Aim: a crystal among 14 crystals of space group Fm-3m with a Debye temperature of 393.69 K, within 20.00 K. Method: MACE-MPA-0 in MACE, one candidate at a time. Known values of the volume per atom, from earlier calculations, for each candidate:

| candidate | volume per atom (Å³) |
|---|---|
| Fe3Co | 11.771 |
| BaCa3 | 46.385 |
| SrCaHf2O6 | 14.001 |
| Ba2TaGaO6 | 13.562 |
| Ba2BiPO6 | 14.066 |
| SrCaZr2O6 | 14.592 |
| MnCo6Pt | 11.855 |
| Nb6AlSnC2 | 15.609 |
| Ba2ZrTiSe6 | 27.626 |
| Mg7Mn | 21.461 |
| MnFeNi6 | 11.271 |
| SrCaTi2O6 | 12.014 |
| K2TaAsO6 | 11.857 |
| Ba2TiSnO6 | 13.767 |

Among crystals of space group Fm-3m, a larger volume per atom has mostly gone with a lower Debye temperature in earlier results. I let this guide my choice. I begin with SrCaHf2O6 and obtain a Debye temperature of 508.18 K. The last value is too high. I continue with Mg7Mn, whose volume per atom of 21.461 Å³ is larger, and get 359.60 K. From a straight line through the previous two points, I expect the target at a volume per atom of roughly 19.749 Å³. I calculate Nb6AlSnC2 (15.609 Å³), the nearest one left, and obtain 369.57 K. Since the result falls short of the target, I choose Ba2BiPO6, with a smaller volume per atom of 14.066 Å³. It yields 388.53 K. This is the crystal sought. The search is complete.